Target: volume per atom of SiGe5Sn2 (P3m1) at 25.0 Å³ ± 0.1 Å³. Variable: biaxial strain in the (0001) plane. Method PBEsol, program GPAW 26.7.0. Runs are available only at -2.4, -1.6, -0.8 and 0 %.

At -1.6 %: 24.7 Å³. Value so far is too low. Since stretching a crystal usually gives it more volume, the next setting is -0.8 %, which gives 25.0 Å³. This is within the tolerance around the target of 25.0 Å³, so the search ends here after two runs.